Which of 14 crystals that contain magnesium has a Young's modulus of 50.9 GPa, within 6.0 GPa? The Young's modulus is calculated with PBE in Quantum ESPRESSO 7.5, one candidate at a time. The following table shows the volume per atom of each candidate. These values come from earlier calculations.

| candidate | structure | volume per atom (Å³) |
|---|---|---|
| Mg2Si | antifluorite | 21.442 |
| MgZnO2 | R-3m | 9.893 |
| Mg2SiSnN4 | I-4 | 12.487 |
| Mg2TiSnO6 | R3 | 11.134 |
| MgSe | wurtzite | 26.929 |
| MgNiF4 | Cmmm | 11.477 |
| MgS | zinc blende | 23.114 |
| CaMgS2 | P4/mmm | 20.803 |
| MgCd2Te2S | Imm2 | 31.695 |
| MgZnO2 | Cmmm | 12.783 |
| MgZn2HgS4 | P3m1 | 22.510 |
| MgO | rock salt | 9.636 |
| KMgF3 | cubic perovskite | 13.288 |
| Mg3HgS4 | P3m1 | 24.019 |

Among crystals that contain magnesium, a larger volume per atom usually goes with a lower Young's modulus. The search uses this as a guide.

We start with MgZnO2 (Cmmm). The calculation gives 96.1 GPa. The result is too high. The next pick is CaMgS2, with a larger volume per atom of 20.803 Å³. It returns 105.2 GPa. Against expectation, the result for CaMgS2 drifts away from the target. So the volume per atom is only part of the picture. The search carries on. Since the result is above the target, we turn to a crystal with a larger volume per atom, namely MgSe (26.929 Å³). It gives 42.3 GPa. By a linear estimate, the target sits at a volume per atom of about 26.091 Å³. The best match left is Mg3HgS4, whose volume per atom is 24.019 Å³. The calculation gives 48.3 GPa. That makes this crystal the answer. It took four runs to find it.